The question here is at which biaxial strain in the (0001) plane the band gap of MgGeN2 (R3m) reaches 0.45 eV, within 0.01 eV. Calculations with r2SCAN in VASP are used to answer it. Within this work, runs are possible at -0.75, 0, +0.75 and +1.5 % and at no other settings.

The first run, at 0 %, gives 0.61 eV. This is too high, and a single run does not show which way to go, so a second run is made at +1.5 %. It gives 0.45 eV. Since this result is close enough to the target of 0.45 eV, the search ends.